This memo covers a search through 12 crystals that contain aluminium for a bulk modulus of 43.35 GPa, with a tolerance of 5.00 GPa. I run PET-OMat-S calculations in UPET 0.3.1 on one candidate at a time. The candidates and their formation energies, taken from earlier calculations, are listed below.

```json
[
  {"candidate": "AlCo2Mo", "structure": "Heusler", "formation energy (eV/atom)": -0.199},
  {"candidate": "AlTlSeS", "structure": "P4/mmm", "formation energy (eV/atom)": -0.241},
  {"candidate": "TiAl12WMo2", "structure": "P-1", "formation energy (eV/atom)": -0.291},
  {"candidate": "Ti2Al2Ni2CuRu", "structure": "P4mm", "formation energy (eV/atom)": -0.501},
  {"candidate": "TiAl2Co", "structure": "R-3m", "formation energy (eV/atom)": -0.195},
  {"candidate": "Ti2Al3Co3", "structure": "P-4m2", "formation energy (eV/atom)": -0.351},
  {"candidate": "Al8Ni6CuPt", "structure": "Pmmm", "formation energy (eV/atom)": -0.641},
  {"candidate": "Sc4Al3N7", "structure": "Cm", "formation energy (eV/atom)": -1.559},
  {"candidate": "Sc2NbVAl4Sb4", "structure": "C222", "formation energy (eV/atom)": -0.214},
  {"candidate": "Ti2TaAlC2", "structure": "P6_3/mmc", "formation energy (eV/atom)": -0.781},
  {"candidate": "Al2Ga6In4Sb9As3", "structure": "Cm", "formation energy (eV/atom)": -0.164},
  {"candidate": "KScAl2Au2", "structure": "Cm", "formation energy (eV/atom)": -0.262}
]
```

Earlier results for crystals that contain aluminium show that those with a higher formation energy mostly have a lower bulk modulus. This relation guides the choice among the candidates.

First run: Sc4Al3N7, giving 205.67 GPa. Since the result is above the target, I picked a crystal with a higher formation energy: Ti2Al3Co3, at -0.351 eV/atom. It gives 143.97 GPa. That is too high, so the next candidate should have a higher formation energy. I chose Al2Ga6In4Sb9As3, whose formation energy is -0.164 eV/atom. It gives 44.84 GPa. This crystal meets the criterion, so I stopped after three runs.